The task is to find the share of Zn replaced by Mg at which ZnSe (zinc blende) has a volume per atom of 24.6 Å³. A deviation of 0.2 Å³ is allowed. Each run is a calculation with PET-OMAD-S, done in UPET. A calculation is possible at 0, 25, 50, 75 and 100 %, but at no other setting.

The first setting is 100 %. The value there is 26.2 Å³. Since the first run sits at the end of the range and gives a value that is too high, only one direction is open. We try 50 %. This gives 24.2 Å³. The target falls between the values at 50 % and 100 %. The next setting, 75 %, lies between them. It gives 25.2 Å³. Compare the neighbouring settings 50 % and 75 %. One result lies above 24.6 Å³ and one below. Neither is within the tolerance, so no setting fits. The nearer result belongs to 50 %: 24.2 Å³. A straight line between them meets the target at about 60 %.